Here we search 10 crystals of space group I4/mmm for one with a volume per atom of 31.5 Å³, with a tolerance of 1.0 Å³. Each step is a PET-MAD-S 1.6 calculation in UPET for a single candidate. Before starting, it helps to list what we already know: the mean atomic mass of every candidate.

| candidate | mean atomic mass (u) |
|---|---|
| ZnPb2H6 | 54 |
| Cs2AuF4 | 77 |
| Pt4Ru | 176 |
| HfTi2C3 | 52 |
| Rb2CdI4 | 113 |
| Al2O3 | 20 |
| SnPb4S5 | 111 |
| Ba2HfSe4 | 110 |
| YFe2Si2 | 51 |
| Cs2AgBiI2Br4 | 116 |

Earlier results for crystals of space group I4/mmm show that those with a higher mean atomic mass mostly have a larger volume per atom. We can use this to guide our choice.

First up is Cs2AgBiI2Br4, for which we obtain 39.1 Å³.

Too high. The next candidate should have a lower mean atomic mass, so we take Cs2AuF4, at 77 u, and get 21.9 Å³.

If the mean atomic mass and the result were linked by a straight line, the target would sit at about 99 u. We choose Ba2HfSe4, whose mean atomic mass of 110 u is closest, and get 31.1 Å³.

This lies within the tolerance, so the search ends with this crystal.